This section finds the pressure at which the mean nearest-neighbour distance of La2LuAl3O9 (Cmmm) comes to 2.031 Å, within 0.001 Å, using calculations with PBE in VASP. Calculations are available only at 0, 1.5, 3 and 6 GPa.

At 6 GPa, the first calculation gives 2.013 Å. So far the value is too low. It is known that pressure usually brings the atoms closer together, and this points to 3 GPa as the next setting. The calculation there gives 2.022 Å. A linear estimate from the two latest runs gives about 0.0 GPa. Running at 0 GPa, the closest available setting, yields 2.031 Å. That is close enough to the target of 2.031 Å, and the search stops here.